# A search among crystals that contain cobalt for a chosen formation energy

I sought, among 14 crystals that contain cobalt, a crystal with a formation energy of −0.48 eV/atom within 0.05 eV/atom. The formation energy was computed with WC in SIESTA 5.4.2, one candidate at a time. From earlier calculations, the mean nearest-neighbour distance of each candidate is already known. I list these values in the following table.

| candidate | structure | mean nearest-neighbour distance (Å) |
|---|---|---|
| ZrHfCo4Ge4 | Cmmm | 2.420 |
| Al2CoAg | P4/mmm | 2.554 |
| Al2CoCu | P4/mmm | 2.487 |
| Sr2MnCoO5 | P4/mmm | 2.039 |
| ZrCoBi | half-Heusler | 2.663 |
| MnCoRu2O6 | R3 | 1.932 |
| Cd2CoNiSb8 | P-1 | 2.574 |
| CoNiAu2Sn4 | C2/m | 2.604 |
| CoSi | P4/mmm | 2.396 |
| TiCoBi | half-Heusler | 2.585 |
| CoAg | P4/mmm | 2.644 |
| FeCo3 | Pmmm | 2.449 |
| CoCu5Ag2 | P3m1 | 2.535 |
| TaCo6W | P-6m2 | 2.462 |

To choose among the candidates, I rely on a trend seen in earlier results for crystals that contain cobalt: where the mean nearest-neighbour distance is larger, the formation energy is mostly higher as well.

1. I began with ZrCoBi, for which the formation energy comes out as −0.40 eV/atom.
2. Too high. The next choice is therefore CoAg, with a smaller mean nearest-neighbour distance of 2.644 Å. Its result is 0.51 eV/atom.
3. With CoAg the value went the wrong way, against the expected tendency. Clearly the mean nearest-neighbour distance does not settle the matter alone, and the search goes on. Since the value exceeds the target, the next candidate should have a smaller mean nearest-neighbour distance. I chose CoSi (2.396 Å) and obtained −0.50 eV/atom.

This is the crystal I was looking for, so the search ends here, after three runs.